## A search over the biaxial strain in the (100) plane for a target in-plane stress of Sc2Ge2O7 (C2/m)

The task is to find the biaxial strain in the (100) plane that brings the in-plane stress of Sc2Ge2O7 (C2/m) to 1.8 GPa, within 0.3 GPa. Each run is a calculation with MS1 in VASP 6.6.1. The choice of setting is limited. A run can be made at -1.5, -0.75, +0.75 and +1.5 % only.

The first setting is +1.5 %. It gives 3.5 GPa. The current value is too high. We recall that more stretching needs more tensile stress. This points to +0.75 % as the next setting, and the calculation gives 1.8 GPa. That value falls within the tolerance, and the search stops here.